## Matching a prescribed effective hole mass within crystals of space group C2

This section identifies which of 8 crystals of space group C2 has an effective hole mass of 1.5 mₑ, within 0.1 mₑ. The effective hole mass is calculated for one candidate at a time with PBE in VASP. Each candidate's minimum direct gap has been determined in earlier calculations. The values are as follows.

```
candidate      minimum direct gap (eV)
Na2AlInSi4O12                      4.3
RbKBi2O4                           2.0
HfSi2O6                            5.3
Si3GeO8                            4.7
LaTa2AlS8                          1.0
Al2In2SbAs2P                       0.5
YScTa2O8                           3.9
RbNaBi2O4                          2.1
```

Among crystals of space group C2, a larger minimum direct gap has in earlier results mostly gone together with a larger effective hole mass, and the selection follows this relation.

Al2In2SbAs2P is taken first and gives 0.1 mₑ. Since the result is too low, RbNaBi2O4 is chosen next for its larger minimum direct gap (2.1 eV). Its calculation yields 2.0 mₑ. A linear estimate from the last two results puts the target near a minimum direct gap of 1.7 eV. The nearest remaining candidate is RbKBi2O4, at 2.0 eV, which yields 1.5 mₑ. With its result inside the tolerance, this crystal is the one sought, and no further candidates are examined.